Calculations at the PBEsol level in VASP are used here to find at which strain along [100] under uniaxial stress the density of TaVO5 (P2_1/m) equals 5.766 g/cm³, within 0.004 g/cm³. At present, the calculations can be carried out at -1, -0.5, 0, +0.5 and +1 % only.

At +0.5 %, the first result is 5.749 g/cm³.
So far the result is too low. It is known that stretching a crystal usually lowers its density. Following this, the search moves to 0 % and obtains 5.768 g/cm³.
With this result inside the tolerance, no further runs are needed.
By interpolation, the value would be exactly 5.766 g/cm³ at about +0.053 %.